### The biaxial strain in the (100) plane that gives Ta2O5 (Pmmn) a chosen volume per atom

We seek the biaxial strain in the (100) plane for which the volume per atom of Ta2O5 (Pmmn) equals 14.01 Å³ within 0.03 Å³. The calculations are done with PBEsol using VASP 6.6.1. Only the settings -2, -1, 0, +1 and +2 % were available for the runs.

We begin at 0 %. The result is 13.82 Å³.

The value obtained so far is too low. Since stretching a crystal usually gives it more volume, the search moves to +2 %. This run gives 14.16 Å³.

By a linear estimate, the target lies at roughly +1.1 %. The run is made at +1 %, the nearest available setting. It returns 13.99 Å³.

This is close enough to the target value of 14.01 Å³. The search therefore ends.